Selection of a crystal with a target density of states near the Fermi level from crystals that contain cobalt

A density of states near the Fermi level of 0.615 states/eV per atom, within 0.030 states/eV per atom, was sought among 15 crystals that contain cobalt by calculating one candidate at a time with LDA in CP2K 2026.2. Prior to these calculations, the structures were relaxed with PBE.

The candidates are listed below together with their known mean atomic mass.

```
candidate,mean atomic mass (u)
Co2NiSi6 (I4/mmm),38
CoNiSi3Ge (R3m),46
Co2NiSiGe (P-6m2),55
FeCoMo4B4 (P4/m),54
CoNiB2 (Amm2),35
ZnFeCo2 (P4/mmm),60
Al2CoAg (P4/mmm),55
CoNiSi4 (R-3m),38
FeCoNi2B2 (Fmm2),42
TiCoSi (P-62m),45
CoNi2Si6 (P-3m1),38
Co2NiSi6 (Immm),38
CoNiSi4 (P4/mmm),38
CoAgB2 (Amm2),47
AlFe2Co3 (P4/mmm),53
```

Earlier results for crystals that contain cobalt show that those with a higher mean atomic mass mostly have a higher density of states near the Fermi level. This relation was used to guide the choice of candidates. The search was begun with CoNiSi4 (R-3m), for which 0.203 states/eV per atom was obtained. A crystal with a higher mean atomic mass was needed after this low value, and AlFe2Co3, at 53 u, was calculated, giving 0.387 states/eV per atom. As the value fell short of the target, ZnFeCo2, whose mean atomic mass is higher at 60 u, was calculated next and gave 0.853 states/eV per atom. This result is too high, so a candidate with a lower mean atomic mass was taken next: Co2NiSiGe, with a mean atomic mass of 55 u. It gave 0.901 states/eV per atom. The calculation for Co2NiSiGe contradicted the rule of thumb by moving away from the target. Other factors besides the mean atomic mass are therefore involved, and the search was continued. A crystal with a lower mean atomic mass was needed after this high value, and FeCoMo4B4, at 54 u, was calculated, giving 0.596 states/eV per atom. This crystal is thus the one that was looked for, and no further candidates were calculated.